Target: a substitution energy of 1.239 eV, within 0.100 eV. The candidates are 9 antimony-doped crystals. Their substitution energy is calculated one by one with PBEsol in VASP.

The table below shows the distance to the site's neighbours for each candidate. These values come from earlier calculations.

```
candidate   crystal structure                                                                defect  mean distance to neighbours (Å)
AgBiTe2                  R-3m                                            Sb-doped, cell of 28 atoms                           2.9931
NbSiC2                   P3m1                                            Sb-doped, cell of 32 atoms                           2.1357
Ti3TaSi4                 Pmmm                                            Sb-doped, cell of 32 atoms                           2.8870
MgZnSe2                  P3m1                                            Sb-doped, cell of 36 atoms                           2.6470
Ba2MgWO6                Fm-3m                                            Sb-doped, cell of 40 atoms                           2.1750
Mg2Zn2SeS3               P3m1  Sb-doped, +1.6% biaxial strain in the (0001) plane, cell of 32 atoms                           2.5724
ZrHfS4                 P2_1/m                                            Sb-doped, cell of 24 atoms                           2.6705
Cu2ZnSnS4                 I-4                                            Sb-doped, cell of 32 atoms                           2.5418
Si4SnC5                  P3m1                                            Sb-doped, cell of 40 atoms                           2.0975
```

The candidates are antimony-doped crystals. For such antimony-doped crystals, earlier results link a larger distance to the site's neighbours with a lower substitution energy in most cases. The choice relies on this link.

Sb-doped Ba2MgWO6 is calculated first. Its substitution energy is 6.412 eV.

The result is above the target. So a crystal with a larger distance to the site's neighbours comes next: Sb-doped AgBiTe2, at 2.9931 Å. It yields 0.594 eV.

Drawn straight through the last two results, the line meets the target near 2.9024 Å in distance to the site's neighbours. Sb-doped Ti3TaSi4 comes nearest of the rest, at 2.8870 Å. The value is 1.152 eV.

This is the crystal sought. The search is complete.